At what biaxial strain in the (001) plane does Al4GaP5 (Cm) have a strain normal to the plane of 1.619 %, within 0.200 %? PBEsol runs in VASP are used to find out. At -2, -1, +1 and +2 % a run is possible, and at no other setting.

At +2 %, the first result is −1.638 %. Current value: too low. It is known that a crystal that is stretched in a plane usually gets thinner across it. Accordingly, −1 % comes next and gives 0.842 %. From the last two runs, a linear estimate gives roughly −1.9 %. −2 % is the nearest setting on offer, and it yields 1.687 %. With 1.687 %, the run at −2 % meets the target. This took three runs in all.